The volume per atom of crystals of four elements and the choice of a suitable crystal

Among 16 crystals of four elements, one is sought whose volume per atom equals 9.5 Å³ within 0.7 Å³. The candidates are calculated one after the other with vdW-DF3-opt2 in Quantum ESPRESSO 7.5. The table below lists the mean atomic mass of each candidate, which is already known.

| candidate | mean atomic mass (u) |
|---|---|
| Al3Ga2InN6 (P3m1) | 35 |
| Ba3Zr2HfO9 (P-3m1) | 61 |
| Ca2AuBrO2 (R-3m) | 65 |
| ZnSiSbP (I2_12_12_1) | 62 |
| BeAg2SnS4 (I-42m) | 59 |
| CdAg2SnTe4 (I-42m) | 120 |
| GaCd2AgS4 (I-42m) | 66 |
| Ga2CdSiAs4 (I-42m) | 72 |
| KAs4ClO6 (P6/mmm) | 39 |
| In2CuAsTe2 (I-4m2) | 104 |
| CdAu2SnS4 (I-42m) | 94 |
| Sc2AlB3N6 (P31m) | 19 |
| InGaZnO4 (R3m) | 45 |
| Al3Ga2InP6 (P3m1) | 43 |
| Mg2SiGeAs4 (I-4) | 56 |
| AlGaPN (P3m1) | 35 |

The choice is guided by earlier results for crystals of four elements: where the mean atomic mass is higher, the volume per atom is mostly larger as well. Starting with Ca2AuBrO2, the calculated volume per atom is 19.6 Å³. To lower the result, the search moves to a lower mean atomic mass: Sc2AlB3N6, with 19 u, gives 9.5 Å³. Sc2AlB3N6 meets the target with 9.5 Å³, after two runs in total.